## Identifying a crystal with a specified density among crystals that contain silicon

A search was undertaken among 13 crystals that contain silicon for a density of 9.10 g/cm³, within 0.20 g/cm³. Candidates are treated individually, with r2SCAN in VASP 6.6.1. The mean atomic mass of each candidate is already known and is listed in the following table.

| candidate | structure | mean atomic mass (u) |
|---|---|---|
| HfSi4Ge4C | R3m | 59.3 |
| Si5Sn7 | Pm | 80.9 |
| Zr3Ta5Si8 | Pm | 87.7 |
| CdCuAgSiSe4 | I-4 | 78.5 |
| HfSi2CO8 | P3 | 31.2 |
| SiCO4 | P2_1 | 17.3 |
| Ta3Si5C8 | P-4 | 48.7 |
| HfCoSi | half-Heusler | 88.5 |
| MoSiGe | Cmmm | 65.6 |
| Zr3TiSi4 | Pm | 54.2 |
| Ti2SiN | R-3m | 34.5 |
| TiSi3O8 | C2/m | 21.7 |
| Si5Sn3Pb6 | R3m | 124.3 |

Within crystals that contain silicon, earlier results suggest that the density is mostly higher where the mean atomic mass is higher. The candidates are chosen with this in mind.

The search started from MoSiGe, for which the calculated density is 7.66 g/cm³.

The result lies below the target. Accordingly, Zr3Ta5Si8 was selected, whose mean atomic mass of 87.7 u is higher. Its calculation yielded 9.11 g/cm³.

This crystal meets the requirement, and the search is accordingly closed.